## Biaxial strain in the (001) plane required for a target effective electron mass in Zr3N2O3 (Cmc2_1)

Target: an effective electron mass of 1.15 mₑ for Zr3N2O3 (Cmc2_1), within 0.01 mₑ. Parameter: biaxial strain in the (001) plane. Method: AM05 in SIESTA. The input structures were relaxed with r2SCAN prior to this work. Settings other than -2.25, -1.5, -0.75 and 0 % cannot be run.

At 0 %, the calculated value is 1.17 mₑ. Run 1 was made at an extreme setting. Its result exceeds the target, which leaves the settings on one side as the only candidates. −1.5 % follows and yields 1.08 mₑ.

With the target between the values at −1.5 % and 0 %, the next setting is −0.75 %. The result is 1.11 mₑ. No setting satisfies the tolerance. The neighbouring settings −0.75 % and 0 % bracket the target of 1.15 mₑ, and of these 0 % comes closest, with 1.17 mₑ. Interpolating linearly between them places 1.15 mₑ at about −0.25 %.